# Finding the strain along [0001] under uniaxial stress at which Y2SeO2 (P-3m1) reaches a given minimum direct gap

At what strain along [0001] under uniaxial stress does the minimum direct gap of Y2SeO2 (P-3m1) reach 3.43 eV, to within 0.01 eV? We answer this with calculations using HSE06@PBE in GPAW 26.7.0. The crystal structures used here had been relaxed beforehand with another method, PBE. The setting cannot be varied freely here, because results can be obtained at -2, -1, 0, +1 and +2 % and at no other values.

At 0 %, the starting point, the result is 3.35 eV.

The result falls short of the target. To learn which way to go, we add a run at -1 %, which yields 3.43 eV. This is within the tolerance of the target, so the search ends here.